Screening crystals of four elements by band gap

To find which of 8 crystals of four elements comes within 0.100 eV of a band gap of 5.325 eV, I ran CAM-B3LYP in VASP 6.6.1 for one candidate at a time. The crystal structures had been relaxed with PBEsol before these calculations. The table gives the known mean atomic mass of each candidate.

| candidate | mean atomic mass (u) |
|---|---|
| NaIn3P2Te2 (P-4m2) | 86 |
| In3AuP2Te2 (P-4m2) | 107 |
| Lu2NbVO8 (C2) | 52 |
| Be2Hg3Se4S (I-4m2) | 97 |
| Zn3Be2Se4S (I-4m2) | 56 |
| Sr2ScBiO6 (R-3) | 53 |
| In3AgP2Te2 (P-4m2) | 96 |
| Be2Cd3Se4S (I-4m2) | 70 |

Earlier results for crystals of four elements point to a rule that holds for most of them: a higher mean atomic mass goes with a smaller band gap. The candidates were picked on that basis.

1. The first candidate is NaIn3P2Te2, with a band gap of 3.838 eV.
2. The value is too low, so a lower mean atomic mass is needed. Be2Cd3Se4S, at 70 u, gives 5.310 eV.

This crystal is the one being sought, so the search ends after two runs.